Find one of 11 crystals of space group P6_3/mmc that contain sulfur whose elastic constant C11 is 33 GPa, within 7 GPa. You compute the candidates one after another using PBEsol in VASP.

Previous calculations supply the mean nearest-neighbour distance of all candidates, listed below.

```
candidate,mean nearest-neighbour distance (Å)
NaLiS,2.5670
Cs2S,3.4826
Ga2CS,2.2719
Nb2SiS,2.5154
CsLiS,2.8168
AlAuS2,2.3114
KNbS2,2.6345
AlInS3,2.4154
RbLiS,2.7540
GaCuS2,2.1967
NaLiS2,2.4232
```

Earlier results for crystals of space group P6_3/mmc that contain sulfur show that a larger mean nearest-neighbour distance mostly goes with a lower elastic constant C11. We use this to choose the next candidate.

The search begins with CsLiS. The calculation yields an elastic constant C11 of 51 GPa. The result lies above the target. You move to a larger mean nearest-neighbour distance and pick Cs2S (3.4826 Å), which yields 35 GPa. The value is close enough to 33 GPa, so this crystal is the answer.